We want to find which of 15 crystals that contain germanium has a mean nearest-neighbour distance of 1.89 Å, within 0.03 Å. We calculate the mean nearest-neighbour distance for one candidate at a time with r2SCAN+D3(BJ) in GPAW 26.7.0.

The following table gives the mean atomic mass for each candidate, which is known before the search.

```
candidate      structure  mean atomic mass (u)
Ga4SiGeSe2           I-4                 67.19
GeSnSe3S            P3m1                 76.72
GeP                  R3m                 51.80
GeSeS               P3m1                 61.22
SiGeBi2Te6          P31m                128.43
ZnAl2GeO6          P-6m2                 28.80
GePbBr6             P312                 94.91
GeSiC2             P-6m2                 31.18
GeSbTe3              R-3                115.44
GeSnSe2S2             Pm                 68.90
GeO2              rutile                 34.88
Ge2Sn2TeSe4S3       P3m1                 76.86
GeO2               Fd-3m                 34.88
GeTeSe              P3m1                 93.07
GeSnSe2S2           C2/m                 68.90
```

Earlier results for crystals that contain germanium show that those with a higher mean atomic mass mostly have a larger mean nearest-neighbour distance. I use this to guide the choice. The first candidate is GeSnSe3S, and its mean nearest-neighbour distance is 2.59 Å. To bring the result down, we look for a crystal with a lower mean atomic mass. ZnAl2GeO6, at 28.80 u, gives 1.85 Å. Drawing a straight line through the last two points, we find the target at a mean atomic mass of roughly 31.39 u. We choose GeSiC2, whose mean atomic mass of 31.18 u lies closest, and obtain 1.82 Å. Against the rule of thumb, GeSiC2 takes us further from the target. The mean atomic mass alone does not decide the outcome, and we go on. With the result below the target, we turn to a higher mean atomic mass. The candidate GeO2 (rutile) has a mean atomic mass of 34.88 u and gives 1.88 Å. The search stops here, after four runs, because this crystal meets the target closely enough.